For K2Te (antifluorite), we need the biaxial strain in the (001) plane at which its mean nearest-neighbour distance comes to 3.477 Å within 0.003 Å. We find it with PBEsol runs in Quantum ESPRESSO. The available settings are -2, -1, 0, +1 and +2 %, and runs are limited to these.

A first run at +2 % returns 3.521 Å. It is known that stretching a crystal usually moves its atoms apart. As the current value is too high, the search moves to 0 % and obtains 3.492 Å. From a straight line through the two latest results, the target should lie near −1.0 %. The closest setting, −1 %, gives 3.478 Å. This lies within the tolerance of the target, so the search ends after three runs.